Task: find the pressure at which Ta2HgMo (Heusler) has a minimum optical phonon frequency of 109 cm⁻¹, within 1 cm⁻¹. The runs use PET-OMat-S in UPET 0.3.1. The choice of setting is limited to 0, 4, 8 and 12 GPa.

Start at 0 GPa. The result is 102 cm⁻¹. The first run sat at an end of the range. Its value was too low. So only the settings on one side are left. We try 4 GPa next and get 109 cm⁻¹. This meets the target 109 cm⁻¹. No further runs are needed.